For Sb2Se3 (single layer), the question was at which share of Se replaced by S its lattice parameter b would equal 6.836 Å, within 0.010 Å. It was answered with PBE calculations run in VASP 6.6.1. Runs were possible only at 0, 16.7, 66.7, 83.3 and 100 %.

At 0 %, the first result was 7.041 Å. The value from the first run, made at the edge of the available settings, was too high. This left settings on one side only. 66.7 % came next and gave 6.881 Å. The straight line through the two latest points met the target at about 85 %. At 83.3 %, the nearest available setting, the result was 6.835 Å. This met the target within the tolerance. In all, three runs were made.